At which biaxial strain in its plane does the band gap of As2Te3 (single layer) come to 0.717 eV, within 0.005 eV? Calculations with r2SCAN+D3(BJ), run in GPAW, are used to settle this. These calculations start from structures relaxed in a preceding step with PBEsol. Runs are possible only at the following settings: -0.8, 0, +0.8 and +1.6 %.

Starting at 0 %, the workflow obtains 0.750 eV.

As the result is too high and the direction of change is not yet known, the workflow tries +0.8 % next and obtains 0.714 eV.

The value is close enough to the target, and the workflow ends the search at this point.

If the results are interpolated, exactly 0.717 eV corresponds to a setting of about +0.733 %.